**Tuning the volume per atom of TiCoSb (half-Heusler) by share of Sb replaced by As**

Using the unnamed code with PBEsol, we searched for the share of Sb replaced by As that brought the volume per atom of TiCoSb (half-Heusler) to 16.15 Å³, within a tolerance of 0.10 Å³. Only the settings 0, 25, 50, 75 and 100 % were available for the calculations.

The starting point was 0 %, with a result of 16.41 Å³. With the first result too high at an end of the available range, all remaining candidates lay on a single side. 25 % was tried next and gave 15.86 Å³. The search ended without a match. The neighbouring settings 0 % and 25 % bracketed the target of 16.15 Å³, yet both results were outside the tolerance. 0 % came closest, at 16.41 Å³, and a straight line between the two results reached the target at roughly 12 %.